The question addressed by these PBEsol calculations in VASP is at which biaxial strain in the (100) plane the strain normal to the plane of YSc2AlN4 (C2) equals 0.7 %, within a tolerance of 0.1 %. Runs can be performed at -1.5, -0.75, +0.75 and +1.5 %, and at no settings in between.

We start at +0.75 %, where the calculation yields -0.4 %. At this point the result is too low. It is known that a crystal that is stretched in a plane usually gets thinner across it. This points the search toward -1.5 %, where the value is 0.7 %. This meets the target of 0.7 % within the tolerance, so the search stops after two runs.